Here is how I searched 11 crystals that contain platinum for a Debye temperature of 411.30 K, within 9.00 K. The runs used PET-OMat-S in UPET, one candidate at a time. The table lists the mean nearest-neighbour distance of every candidate. These values come from earlier calculations.

| candidate | structure | mean nearest-neighbour distance (Å) |
|---|---|---|
| Pd2Pt7 | P-31m | 2.790 |
| CoPtSi2 | Pmc2_1 | 2.317 |
| MnFe2PdPt2 | P4/mmm | 2.691 |
| Co3PtSi3Ge | R3 | 2.367 |
| Pt3Si2 | Cmcm | 2.495 |
| Co2PtSi6 | P-3m1 | 2.311 |
| GdYPt2Pb2 | R3m | 2.920 |
| Fe4Co2NiPt | C2/m | 2.532 |
| FeCoNi8PdPt | Pm | 2.460 |
| AgAu2Pt3 | C2 | 2.813 |
| Ti2TaNi6Pt3 | Pmm2 | 2.602 |

Earlier results for crystals that contain platinum show that those with a larger mean nearest-neighbour distance mostly have a lower Debye temperature. I used that to pick the next candidate. I started with Co3PtSi3Ge, which gave 398.30 K. The result was below the target. So I went to a smaller mean nearest-neighbour distance and chose CoPtSi2 (2.317 Å). That gave 411.19 K. This one fits, so I stopped here.